**Locating the pressure that yields a desired density for HfSi2O6 (C222)**

At which pressure does the density of HfSi2O6 (C222) reach 6.002 g/cm³, within 0.100 g/cm³? We answer this with PBEsol calculations in VASP. Only the settings 0, 5, 10 and 20 GPa are admissible for the calculations.

At 0 GPa, the initial calculation yields 3.598 g/cm³. The value obtained so far is too low. It is known that pressure raises the density, so the search moves to 10 GPa and obtains 3.985 g/cm³. The last step went in the right direction but not far enough, so 20 GPa is next. It gives 5.977 g/cm³. This lies within the tolerance, and the search ends after three runs.